We want to know at which biaxial strain in the (001) plane the density of NiAuSn8 (C222) comes to 8.43 g/cm³, allowing 0.02 g/cm³ either way. PBEsol calculations in SIESTA will tell us. In this exercise, calculations are limited to -3, -2, -1 and 0 %.

The first run, at -3 %, gives 8.78 g/cm³.

So far the value is too high. Since stretching a crystal usually lowers its density, the next run uses -2 %, which gives 8.67 g/cm³.

Drawing a straight line through the last two results, we expect the target at about +0.2 %. We run at the closest available setting, 0 %, and get 8.43 g/cm³.

That meets the target of 8.43 g/cm³ within the tolerance, and the search ends.